## Screening of films that contain silicon for a target minimum direct gap

The task is to find, among 9 films that contain silicon, one with a minimum direct gap of 0.82 eV within 0.10 eV. Candidates are calculated one by one with PBEsol in VASP 6.6.1. The following table lists the mean nearest-neighbour distance for every candidate, taken from earlier calculations.

```
candidate       crystal structure                    film  mean nearest-neighbour distance (Å)
LiSi2N3(110)               Cmc2_1                  13.8 Å                               1.7526
BeSiP2(11-20)                 R3m                   7.2 Å                               2.1448
ZnSiP2(110)                 I-42d                   5.7 Å                               2.2319
MgSiAs2(110)                I-42d                  12.6 Å                               2.3974
GaSiO3(10-11)               P-31m                  10.1 Å                               1.7675
Si2SnN4(010)               P2_1/m                   6.1 Å                               1.7246
ZrSiO4(110)              I4_1/amd                   4.7 Å                               1.7306
MgSiO3(100)                  C2/m                  18.5 Å                               1.7090
Si2Te3O10(001)                  –  9 Å, Si at the surface                               1.7240
```

The search is guided by a trend seen in earlier results for films that contain silicon: where the mean nearest-neighbour distance is larger, the minimum direct gap is mostly smaller.

The search starts with GaSiO3(10-11), which gives 3.24 eV. The value is too high. With a larger mean nearest-neighbour distance of 2.1448 Å, BeSiP2(11-20) is next and gives 0.86 eV. This crystal meets the target of 0.82 eV within the tolerance and is the one that was looked for.